For Si5GeN8 (I-4), runs with PBEsol in VASP 6.6.1 were used to locate the biaxial strain in the (001) plane that gives a volume per atom of 10.020 Å³ ± 0.010 Å³. Calculations are available only at the following settings: -0.8, 0, +0.8 and +1.6 %.

A first calculation at 0 % gives 9.879 Å³. As stretching a crystal usually gives it more volume, and the value obtained so far was too low, the search continued with +0.8 %. The result was 9.949 Å³.

A linear estimate from the last two results places the target near +1.61 %. The closest setting, +1.6 %, gives 10.019 Å³. This is within the tolerance, and the search ends here.